Among 9 films with (010) faces, a crystal is sought with a minimum direct gap of 0.585 eV, within a tolerance of 0.100 eV. The minimum direct gap of each candidate is calculated in turn with PBEsol, using GPAW. Previous calculations supply the following values of the mean nearest-neighbour distance for the candidates.

```
candidate	crystal structure	film	mean nearest-neighbour distance (Å)
KCSN(010)	Pbcm	16.4 Å	1.718
Ba2LaNbO6(010)	C2/m	6.1 Å	2.126
GaAlAs2(010)	Cm	10.0 Å	2.441
NaLiS2(010)	C2/m	4.6 Å	2.381
AlIn2As3(010)	Imm2	12.6 Å	2.520
ZrHfO4(010)	Pc	15.1 Å	2.060
ZnCdSe2(010)	Pmc2_1	14.4 Å	2.482
InAlN2(010)	Pna2_1	16.6 Å	1.936
In6SbAs5(010)	Cm	6.5 Å	2.643
```

For films with (010) faces, earlier results suggest that a larger mean nearest-neighbour distance usually accompanies a smaller minimum direct gap, and the candidates are chosen with this in mind.

The first candidate is NaLiS2(010), for which the minimum direct gap comes out as 2.041 eV. The result lies above the target. A candidate with a larger mean nearest-neighbour distance is therefore selected, namely In6SbAs5(010), at 2.643 Å, and its calculation yields 0.535 eV. This identifies the crystal sought, and the search concludes after two runs.